# Finding the strain along [100] under uniaxial stress that gives Ba2HfGeO6 (P4/mmm) a set density

We want the strain along [100] under uniaxial stress at which the density of Ba2HfGeO6 (P4/mmm) reaches 7.79 g/cm³, within 0.01 g/cm³. PBEsol calculations in ABINIT answer this. The runs exist for -2, -1, 0, +1 and +2 %, and for no other settings.

Run one uses 0 % and yields 7.84 g/cm³. Here stretching a crystal usually lowers its density. Our result is too high, so +2 % is the sensible next step. It yields 7.76 g/cm³. We draw a straight line through the last two results. It hits the target near +1.2 %. We run at +1 %, the closest setting, and get 7.80 g/cm³. This meets the target of 7.79 g/cm³. The search ends.

The table lists every run above in the order it was made.

```
strain (%)  density (g/cm³)
0                      7.84
2                      7.76
1                      7.80
```